Determination of the biaxial strain in the (001) plane at which Sr2TiMnO6 (P4/mmm) attains a specified mean nearest-neighbour distance

The question considered is which biaxial strain in the (001) plane brings the mean nearest-neighbour distance of Sr2TiMnO6 (P4/mmm) to 2.0733 Å, with a tolerance of 0.0010 Å. It is answered by PBEsol calculations in GPAW 26.7.0. Calculations are available only at the following settings: -1.6, -0.8, 0, +0.8 and +1.6 %.

The first run, at 0 %, gives 2.0619 Å.

As stretching a crystal usually moves its atoms apart, and the value obtained so far was too low, the search continued with +0.8 %. The result was 2.0683 Å.

A straight line through the last two runs reaches the target at about +1.43 %. The nearest available setting is +1.6 %, which gives 2.0726 Å.

With this result the target of 2.0733 Å is met within the tolerance, and the search ends.

A complete list of the runs described above follows, arranged in the order of execution.

```
strain (%)	mean nearest-neighbour distance (Å)
0	2.0619
0.8	2.0683
1.6	2.0726
```